At which pressure does the lattice parameter c of In2Ag2Si (Cm) come to 6.4362 Å, within 0.0080 Å? This is determined with LDA in SIESTA. Calculations are available only at 0, 4, 8 and 16 GPa.

We start at 8 GPa, which gives 6.5319 Å. The value so far is too high. Since pressure usually shortens the lattice parameters, the next setting is 16 GPa, which gives 6.4348 Å. The result matches the target of 6.4362 Å within tolerance, and no further runs are needed. Between the runs, interpolation gives about 15.88 GPa for exactly 6.4362 Å.